Among 12 crystals that contain magnesium, we look for one with a shear modulus of 73.5 GPa, to within 3.0 GPa. Candidates are calculated one after another with MACE-MPA-0 in MACE 0.3.16.

Previous calculations supply the formation energy for all candidates. They are collected in the following table.

```
candidate            formation energy (eV/atom)
LuMgHg2 (Heusler)                         −0.42
LiMg2Sc3In2 (P-4m2)                       −0.27
Mg2PCl (P-6m2)                            −0.98
CaMgSnPBr3 (Pmmm)                         −1.14
Mg5HgSe5S (Cm)                            −1.10
Mg2TiSnO6 (R3)                            −2.65
MgIn2SbP (P6_3mc)                         −0.17
MgGeO3 (Cm)                               −2.09
Mg3ZnO4 (C2/m)                            −2.49
Mg4Zn3O7 (C2/m)                           −2.24
MgTiSe3 (Cm)                              −1.05
MgCu2SiS4 (P-3m1)                         −0.38
```

Among crystals that contain magnesium, a higher formation energy mostly goes with a lower shear modulus, as earlier results show. The search uses this to pick candidates.

Starting with MgCu2SiS4, the shear modulus comes out as 11.5 GPa.

This is too low, so the next candidate has a lower formation energy: MgGeO3, at −2.09 eV/atom. It gives 51.6 GPa.

The value falls short of the target. A crystal with a lower formation energy is next, Mg2TiSnO6 with −2.65 eV/atom, and it gives 75.3 GPa.

The search ends with Mg2TiSnO6, whose value of 75.3 GPa meets the target of 73.5 GPa.